We want to find the share of S replaced by Se at which the mean nearest-neighbour distance of CdZnS2 (P-4m2) reaches 2.51 Å, within 0.01 Å. To answer this, we run Stillinger-Weber calculations in LAMMPS. Calculations can be run only at the settings 0, 25, 50, 75 and 100 %.

We start with 50 % and obtain 2.44 Å.

This is too low, and a single run does not tell us which way to go, so we make a second run at 25 %. It gives 2.43 Å.

The direction was wrong, so we go to the other side, to 75 %. There the value is 2.46 Å.

The direction was right, but the target is not yet reached. Going on to 100 %, we obtain 2.51 Å.

The result is within the tolerance of the target value, so no further runs are needed. In total the search took four runs.

All runs described above are summarised in the next table, in the order in which they were made.

```json
[
  {"share replaced (%)": 50, "mean nearest-neighbour distance (Å)": 2.44},
  {"share replaced (%)": 25, "mean nearest-neighbour distance (Å)": 2.43},
  {"share replaced (%)": 75, "mean nearest-neighbour distance (Å)": 2.46},
  {"share replaced (%)": 100, "mean nearest-neighbour distance (Å)": 2.51}
]
```